# Selecting among crystals that contain zirconium by band gap

Calculations with PBEsol in GPAW 26.7.0 determine the band gap of 11 crystals that contain zirconium, one at a time, until one comes to 1.74 eV, within 0.10 eV.

Below is the mean nearest-neighbour distance of each candidate, taken from earlier calculations.

| candidate | mean nearest-neighbour distance (Å) |
|---|---|
| ZrSi5Ge3C3 (Pm) | 2.055 |
| ZrHf2SiO8 (Amm2) | 1.914 |
| Zr3Al2W3C4 (P3m1) | 2.279 |
| BaSrZrSnO6 (Pmmm) | 2.223 |
| Zr4SeC2S (P-3m1) | 2.410 |
| Sr3ZrTi2O9 (P4/mmm) | 2.122 |
| ZrHfPb2O6 (Fm-3m) | 2.235 |
| ZrTiSi2N4O2 (P1) | 1.721 |
| ZrInFeCo (F-43m) | 2.672 |
| BaZrAl2O6 (P4/mmm) | 2.001 |
| ZrV3Rh12 (Im-3m) | 2.645 |

Earlier results for crystals that contain zirconium show that those with a larger mean nearest-neighbour distance mostly have a smaller band gap. This trend guided the choice of candidates.

For ZrSi5Ge3C3, the first candidate, the band gap comes out as 0.00 eV.

The result falls short of the target. ZrHf2SiO8, whose mean nearest-neighbour distance is smaller at 1.914 Å, follows and gives 3.42 eV.

A straight line through the last two results puts the target at a mean nearest-neighbour distance of about 1.983 Å. BaZrAl2O6 comes nearest among those left, at 2.001 Å, and gives 1.68 eV.

The crystal matches the target of 1.74 eV. The search ends after three runs.